## Finding the strain along [111] under uniaxial stress that gives GaIn3P4 (P-43m) a chosen minimum direct gap

The task is to find the strain along [111] under uniaxial stress at which GaIn3P4 (P-43m) has a minimum direct gap of 0.820 eV, within 0.004 eV, using PBE+D4 in CP2K. All structures had first been relaxed, using PBEsol. Calculations are available only at -3, -2, -1 and 0 %.

The search starts at -1 %, which gives 0.796 eV. This is too low, and one run does not show which way to go, so a second run follows at -3 %. It gives 0.733 eV. A linear estimate from the last two runs puts the target near -0.2 %. The closest available setting is 0 %, which gives 0.820 eV. This meets the target of 0.820 eV within the tolerance after three runs.